This search looks for a crystal with a volume per atom of 24.44 Å³, within 0.50 Å³, among 12 crystals of three elements. Each candidate in turn gets an r2SCAN calculation in VASP.

For all candidates, the mean atomic mass is available beforehand, as listed below.

```
candidate          mean atomic mass (u)
Zn2TeS (R3m)                      72.60
ScSbO4 (Cmmm)                     38.45
SiCO4 (Imm2)                      17.35
CdSiP2 (P-4m2)                    50.61
Mg2CdPb (F-43m)                   92.05
HfTiO4 (Pc)                       48.39
CrAuO2 (R-3m)                     70.24
Ti3VO8 (Cm)                       26.88
RbMgSb (P4/nmm)                   77.18
BePt2Si (Heusler)                106.81
CaVO3 (Cmcm)                      27.80
Nd2NiO4 (I4/mmm)                  58.74
```

For crystals of three elements, earlier results indicate that the mean atomic mass and the volume per atom mostly rise together. The search therefore picks candidates by their mean atomic mass. First, we calculate ScSbO4 and obtain 11.91 Å³. Too low, so we turn to Mg2CdPb, whose mean atomic mass of 92.05 u is higher. It gives 24.43 Å³. This crystal is the one the search looks for, so the search ends here.